I searched for the biaxial strain in the (001) plane that gives PbTe (NiAs type) a density of 8.595 g/cm³, accepting a deviation of 0.020 g/cm³. All runs used PBEsol with VASP. The available settings are limited to -4.5, -3, -1.5 and 0 %, so the answer has to be taken from among these.

At 0 %, the calculation gives 8.184 g/cm³. Because stretching a crystal usually lowers its density, and the current value is too low, the appropriate next step is -3 %. The run there gives 8.456 g/cm³. A straight line through the last two runs reaches the target at about -4.5 %. The nearest available setting is -4.5 %, which gave 8.605 g/cm³. That is close enough to the target of 8.595 g/cm³, and the search concludes after three runs.